**Finding the biaxial strain in the (0001) plane that gives HfFe2 (P6_3/mmc) the wanted maximum atomic spin moment**

At which biaxial strain in the (0001) plane does HfFe2 (P6_3/mmc) have a maximum atomic spin moment of 1.72 μB? We accept a deviation of 0.01 μB. The calculations use PBEsol in VASP 6.6.1. Pick the setting from this list: -2, -1, 0, +1 and +2 %. Other values cannot be run.

The first run is at 0 %. It gives 1.69 μB. The value is too low. We do not yet know the direction. A second run at -2 % gives 1.59 μB.

A straight line through the last two points crosses the target near +0.6 %. The closest setting we can run is +1 %. It gives 1.72 μB. This lies within the tolerance. The search took three runs.